Among 16 crystals of space group P-6m2 that contain selenium, one with a formation energy of -0.48 eV/atom, within 0.02 eV/atom, is sought. The formation energy is obtained with rVV10 in the unnamed plane-wave code, one candidate per run. The following values of the mean nearest-neighbour distance come from earlier calculations on the candidates.

| candidate | mean nearest-neighbour distance (Å) |
|---|---|
| CdPbSe2 | 2.753 |
| WMoSe2S2 | 2.504 |
| W3MoSe8 | 2.572 |
| WSeS | 2.508 |
| ZnSnSe2 | 2.600 |
| TaFeSe2S2 | 2.468 |
| HgGeSe2 | 2.660 |
| W3SnSe4S4 | 2.643 |
| Ti3MoSe8 | 2.592 |
| WMoSe4 | 2.572 |
| WMoTe2Se2 | 2.671 |
| CdSnSe2 | 2.722 |
| TiTaTe2Se2 | 2.725 |
| TaWSe4 | 2.603 |
| CdGeSe2 | 2.652 |
| NbW3Se8 | 2.589 |

Among crystals of space group P-6m2 that contain selenium, a larger mean nearest-neighbour distance has mostly gone with a higher formation energy in earlier results. The choice of candidates follows this trend. For the first candidate, HgGeSe2, the formation energy comes out as 0.03 eV/atom. Since the value is above the target, a crystal with a smaller mean nearest-neighbour distance is chosen next. This is WMoSe2S2 (2.504 Å), which gives -0.73 eV/atom. The result is too low, so the next candidate has a larger mean nearest-neighbour distance: NbW3Se8, at 2.589 Å. It gives -0.54 eV/atom. Fitting a straight line to the last two points gives a target mean nearest-neighbour distance near 2.616 Å. TaWSe4, with 2.603 Å, is the nearest candidate left and gives -0.58 eV/atom. The result for TaWSe4 moved away from the target, against the rule of thumb, so mean nearest-neighbour distance alone does not decide the outcome. The search continues. To bring the value up, W3SnSe4S4 is calculated next, with a larger mean nearest-neighbour distance of 2.643 Å. It yields -0.48 eV/atom. With this result the target of -0.48 eV/atom is met, and the search stops after five runs.